Of 8 crystals of two elements, one is sought whose band gap comes to 1.0 eV, within 0.2 eV. Each candidate is calculated in turn with RPBE in Quantum ESPRESSO. Before these calculations, the structures had been relaxed with PBEsol. The table lists the known mean atomic mass of every candidate.

```
candidate            mean atomic mass (u)
CoSi (Pmmn)                            44
ZrNi2 (cubic Laves)                    70
ZrO2 (Pbcn)                            41
Mn5O8 (C2/m)                           31
Al2O3 (Pbcn)                           20
Ga2O3 (Pbcn)                           37
In2O3 (Pbcn)                           56
LaH2 (fluorite)                        47
```

Earlier results for crystals of two elements show that those with a higher mean atomic mass mostly have a smaller band gap. This guides the choice among the candidates.

1. Starting with Al2O3, the result is 5.7 eV.
2. Too high, so the search moves to a higher mean atomic mass. The choice is In2O3, with 56 u, which gives 1.1 eV.

The result lies within the tolerance, so this crystal is the one sought. The search took two runs.